A target electronic permittivity among crystals that contain germanium

The task: find one of 11 crystals that contain germanium whose electronic permittivity is 6.847, within 0.500. We calculate candidates one by one with LDA in VASP. For each candidate, earlier calculations provide the band gap. We list these values below.

| candidate | structure | band gap (eV) |
|---|---|---|
| SiGeSn2O8 | Immm | 1.697 |
| ZrTiGe2O6 | I4mm | 1.441 |
| Mg2TiGeO6 | R3 | 3.281 |
| HfPtGe | half-Heusler | 1.223 |
| SiGeO4 | I4_1md | 3.297 |
| Si7GeC8 | P3m1 | 1.483 |
| ZrGeO4 | Cmmm | 1.379 |
| TiPtGe | half-Heusler | 0.875 |
| Sc2TiGeO6 | R3 | 1.621 |
| MgZnGe2O6 | R3 | 3.183 |
| TaAlGe2O8 | I-4m2 | 3.827 |

Among crystals that contain germanium, a larger band gap mostly goes with a lower electronic permittivity, as earlier results show. This guides our next pick. First we calculate Mg2TiGeO6. We get 4.267. Too low. MgZnGe2O6 has a smaller band gap, 3.183 eV. Its result is 3.925. Here the guide does not hold. MgZnGe2O6 moves away from the target, so the band gap is not the whole story. We go on. We need a higher value, so we move to a smaller band gap. SiGeSn2O8 has 1.697 eV and gives 4.212. The value falls short. We choose HfPtGe, whose band gap of 1.223 eV is smaller. The calculation yields 16.674. The last two results give a linear estimate: a band gap of about 1.597 eV. We take Sc2TiGeO6, at 1.621 eV, as the nearest remaining candidate. It gives 7.149. So this crystal is the one we want. The search ends.